### Finding the pressure that gives GaAlAs2 (R3m) a target mean nearest-neighbour distance

At which pressure does GaAlAs2 (R3m) attain a mean nearest-neighbour distance of 2.436 Å, within 0.001 Å? LDA calculations in CP2K address this. Runs are available at 0, 0.5, 1, 1.5 and 2 GPa and at no intermediate values.

Initially, at 0.5 GPa, the value is 2.430 Å.

Because pressure usually brings the atoms closer together, a result that is too low points to 0 GPa as the next setting. This run gives 2.436 Å. This value is within the tolerance, and the search stops here after two runs.